To find the biaxial strain in the (0001) plane that brings the strain normal to the plane of NaMo6Se8 (R-3) to −1.03 % (within 0.10 %), a series of PBEsol calculations was run in VASP. Runs are available only at -2.4, -1.2, +1.2 and +2.4 %.

At −2.4 %, the starting point, the result is 1.43 %. So far the value is too high, and a crystal that is stretched in a plane usually gets thinner across it. On that basis −1.2 % is next. Outcome: 0.66 %. From the last two points, a linear estimate places the target at about +1.4 %. The run at +1.2 %, the closest setting, returns −0.57 %. A straight line through the last two runs reaches the target at about +2.1 %. The nearest available setting is +2.4 %, which gives −1.06 %. That is within tolerance of the target, so the search stops here.